Matching a desired electron affinity within films with (11-20) faces

An electron affinity of 1.6 eV, within 0.1 eV, was sought among 13 films with (11-20) faces by calculating one candidate at a time with optB88-vdW in CP2K 2026.2. The structures used had been relaxed beforehand with PBEsol. For each candidate, the band gap is known from previous calculations and is shown in the table below.

| candidate | crystal structure | film | band gap (eV) |
|---|---|---|---|
| LaYO3(11-20) | P3m1 | 7.6 Å | 2.7 |
| Ga3SbAs2(11-20) | P3m1 | 4.1 Å | 1.2 |
| Al2GaP3(11-20) | P3m1 | 3.9 Å | 2.2 |
| TlBiTeSe(11-20) | R3m | 8.7 Å | 0.8 |
| Sc2Al3B5N10(11-20) | – | 7 Å, Sc at the surface | 1.9 |
| Zn5SeS4(11-20) | R3m | 7.7 Å | 2.4 |
| AlInSbAs(11-20) | R3m | 4.3 Å | 1.6 |
| SrAlGeH(11-20) | P3m1 | 8.5 Å | 0.6 |
| ScAlN2(11-20) | R-3m | 9.1 Å | 1.0 |
| AlBN2(11-20) | – | 7 Å, Al at the surface | 2.5 |
| Ga3In2As5(11-20) | R3m | 6.2 Å | 0.3 |
| SiGe2Sn(11-20) | R3m | 4.1 Å, H-capped | 2.0 |
| AlTlAsP(11-20) | P3m1 | 4.1 Å | 1.8 |

For films with (11-20) faces, earlier results indicate that the electron affinity is mostly smaller where the band gap is larger. This was taken into account when the candidates were chosen.

For Ga3In2As5(11-20), the first candidate, the calculation gave 4.6 eV. Too high a result led to the choice of a crystal with a larger band gap, namely LaYO3(11-20) (2.7 eV), which yielded 1.6 eV. Since the result corresponds to the target of 1.6 eV, this crystal was taken as the one sought.